### Finding a crystal with a target mean nearest-neighbour distance among crystals of two elements

This search goes through 10 crystals of two elements to find one whose mean nearest-neighbour distance is 3.0114 Å, within 0.0300 Å. Candidates are run one at a time with PW91 in Quantum ESPRESSO 7.5. For every candidate, the mean atomic mass is known beforehand and given below.

| candidate | mean atomic mass (u) |
|---|---|
| NbAl3 (I4/mmm) | 43.5 |
| MgO (rock salt) | 20.2 |
| CoSi (P2_13) | 43.5 |
| GaSb (wurtzite) | 95.7 |
| AlPt (P2_13) | 111.0 |
| InN (rock salt) | 64.4 |
| ScBi (rock salt) | 127.0 |
| LiI (rock salt) | 66.9 |
| In2O3 (R-3c) | 55.5 |
| ZnTe (zinc blende) | 96.5 |

The search is guided by a trend seen in earlier results for crystals of two elements. Those with a higher mean atomic mass mostly also have a larger mean nearest-neighbour distance.

The first candidate is AlPt, and its mean nearest-neighbour distance comes out as 2.6216 Å. The target lies above this result, so the search continues with ScBi, which has a higher mean atomic mass of 127.0 u. It yields 3.0110 Å. That settles it after two runs: this crystal is the one we were looking for.